## Finding the pressure that gives WSi2 (I4/mmm) a chosen shortest interatomic distance

At which pressure does the shortest interatomic distance of WSi2 (I4/mmm) reach 2.488 Å, to within 0.006 Å? Calculations with r2SCAN in the unnamed code are used to find out. Runs are possible at -2, -1, 0, 1.8, 4.2, 9, 18, 30, 45 and 60 GPa and at no other settings.

A first calculation at 0 GPa yields 2.577 Å. So far the result is too high. Given that pressure usually brings the atoms closer together, the setting on the side indicated is 1.8 GPa, and it yields 2.573 Å. From the last two runs, a linear estimate places the target near 40.0 GPa. The run at 45 GPa, the nearest available, yields 2.488 Å. This is within the tolerance of the target, and the search is complete.

Below, the runs just described are listed in the order in which they took place.

```json
[
  {"pressure (GPa)": 0, "shortest distance (Å)": 2.577},
  {"pressure (GPa)": 1.8, "shortest distance (Å)": 2.573},
  {"pressure (GPa)": 45, "shortest distance (Å)": 2.488}
]
```